Using LDA in GPAW 26.7.0, we calculate the maximum zone-centre phonon frequency without LO shift of candidates from a set of 12 crystals that contain indium, one at a time, until one lies within 20.0 cm⁻¹ of 328.3 cm⁻¹. Earlier calculations give the bulk modulus for each of the candidates, as listed below.

| candidate | structure | bulk modulus (GPa) |
|---|---|---|
| InN | zinc blende | 148.0 |
| ScInN2 | R-3m | 211.5 |
| AlGaInAs3 | P3m1 | 70.0 |
| AlIn2AsP2 | I-4m2 | 73.7 |
| InTe | rock salt | 54.3 |
| GaInBiAs | P3m1 | 53.2 |
| In3SbAs2 | I-4m2 | 56.1 |
| In4SbP3 | I-42m | 64.2 |
| Al2InAs2P | I-4m2 | 75.1 |
| InAsO4 | I4_1/a | 177.0 |
| InN | wurtzite | 147.8 |
| AlInCu2O4 | C2/m | 173.0 |

Earlier results for crystals that contain indium show that those with a higher bulk modulus mostly have a higher maximum zone-centre phonon frequency without LO shift. We use this to guide the choice.

The first candidate is AlInCu2O4, and its maximum zone-centre phonon frequency without LO shift comes out as 742.2 cm⁻¹. To bring the result down, we choose In3SbAs2, whose bulk modulus of 56.1 GPa is lower. Its result is 210.9 cm⁻¹. A straight line through the last two results puts the target at a bulk modulus of about 81.9 GPa. Among the remaining candidates, Al2InAs2P comes nearest (75.1 GPa), and it gives 404.0 cm⁻¹. From a straight line through the last two results, the target should sit at a bulk modulus of about 67.7 GPa. AlGaInAs3, with 70.0 GPa, is the nearest remaining candidate and gives 365.6 cm⁻¹. We are above the target. The next crystal, In4SbP3, has a lower bulk modulus (64.2 GPa) and gives 327.2 cm⁻¹. This is the crystal we were looking for, so the search stops here.